# Screening of crystals that contain barium for a target degree of spin polarisation near the Fermi level

It is to be found which of 9 crystals that contain barium reaches a degree of spin polarisation near the Fermi level of 86.28 % to within 3.00 %. For this, AM05 calculations in VASP are run on one candidate at a time. Before the values were calculated, the structures were relaxed with PBEsol. Each candidate is listed below with its mean atomic mass, which was known beforehand.

| candidate | structure | mean atomic mass (u) |
|---|---|---|
| BaTiCuH6 | F-43m | 28.31 |
| Ba2SrRuO6 | R-3 | 55.93 |
| Ba2SrRuSe6 | R-3 | 93.72 |
| BaCo2As2 | I4/mmm | 81.01 |
| Ba2CuMoSe6 | I4/m | 90.80 |
| BaMn2As2 | I4/mmm | 79.41 |
| Ba2SrRuS6 | R-3 | 65.57 |
| Ba2NiMoSe6 | Fm-3m | 90.31 |
| Ba2NbFeO6 | P4/mmm | 51.94 |

Earlier results for crystals that contain barium show that those with a higher mean atomic mass mostly have a lower degree of spin polarisation near the Fermi level. This trend is used to guide the choice of candidates.

A first calculation was made for Ba2SrRuSe6, giving 13.80 %. The value is too low. The search moves to a lower mean atomic mass. For Ba2NbFeO6, with 51.94 u, the result is 43.73 %. To bring the result up, a candidate with a lower mean atomic mass is needed. The next calculation is for BaTiCuH6, with a mean atomic mass of 28.31 u, and gives 86.84 %. Since this crystal meets the target, it is taken as the result of the search, which required three runs.